Search among 11 crystals of space group R3m for a transverse speed of sound of 2.0 km/s within 0.1 km/s, calculating one candidate at a time with MACE-MPA-0 in MACE.

Mean nearest-neighbour distance for each candidate, from earlier calculations:

\begin{tabular}{lr}
\hline
candidate & mean nearest-neighbour distance (Å) \\
\hline
Ga3In2N5 & 2.009 \\
Al3NiAg & 2.637 \\
ScInS2 & 2.741 \\
AlGaPN & 2.051 \\
HfSn3Se4S4 & 2.631 \\
LuYBiP & 2.878 \\
TiWSiC & 2.235 \\
Si6GeSnC6 & 1.952 \\
GeSnC3 & 1.928 \\
ZrVC2 & 1.968 \\
MgRh4O8 & 2.006 \\
\hline
\end{tabular}

Among crystals of space group R3m, a larger mean nearest-neighbour distance has mostly gone with a lower transverse speed of sound in earlier results. The choice follows this. The first candidate, ZrVC2, gives 3.2 km/s. The result is too high, so Al3NiAg follows, its mean nearest-neighbour distance larger at 2.637 Å. Result 2.4 km/s. This is too high, so a crystal with a larger mean nearest-neighbour distance is taken next: LuYBiP, whose mean nearest-neighbour distance is 2.878 Å. It gives 2.0 km/s. It is within tolerance, so this is the crystal sought.